# A target Debye temperature among crystals of space group P4/mmm that contain nitrogen

The target is a Debye temperature of 824.94 K, with a tolerance of 20.00 K. We compute candidates from 9 crystals of space group P4/mmm that contain nitrogen one after the other, using PET-OMat-S in UPET.

For each candidate we already know the mean atomic mass, given below:

| candidate | mean atomic mass (u) |
|---|---|
| TaWCN | 97.7 |
| NbAlCN | 36.5 |
| TiVN2 | 31.7 |
| Sc3GaN4 | 32.6 |
| Ta2Nb2CN3 | 75.2 |
| Mn6Co2CN | 47.4 |
| Mg2Mn2N | 34.5 |
| Ti4CN3 | 30.7 |
| ZrHfTi2N4 | 52.7 |

Among crystals of space group P4/mmm that contain nitrogen, a higher mean atomic mass has mostly gone together with a lower Debye temperature in earlier results, and the search makes use of this.

1. We start with Mn6Co2CN. The calculation gives 424.36 K.
2. To raise the result, we pick Ti4CN3, whose mean atomic mass is lower at 30.7 u. The calculation gives 890.19 K.
3. From a linear estimate through the last two points, the target lies at a mean atomic mass of about 33.0 u. Sc3GaN4, at 32.6 u, comes closest and returns 777.83 K.
4. Too low. Next comes TiVN2, with a lower mean atomic mass of 31.7 u. We obtain 825.63 K.

This crystal matches the target of 824.94 K, and the search stops after four runs.